This search looks for the pressure at which GeSiC2 (P3m1) reaches a volume per atom of 10.7 Å³, within 0.1 Å³. I ran the calculations with r2SCAN in VASP 6.6.1. My runs are restricted to a fixed set of settings, namely 0, 2, 4 and 8 GPa.

I began with a run at 2 GPa, which gave 11.0 Å³. The last value was too high. Because pressure lowers the volume per atom, I chose 4 GPa for the next run, and it gave 10.9 Å³. The linear estimate from the two latest runs is 8.0 GPa. Taking the nearest setting, 8 GPa, I obtained 10.7 Å³. The result lies within the tolerance of the target, so no further runs are needed.

For reference, I collect every run from this section below, in the order they were carried out.

| pressure (GPa) | volume per atom (Å³) |
|---|---|
| 2 | 11.0 |
| 4 | 10.9 |
| 8 | 10.7 |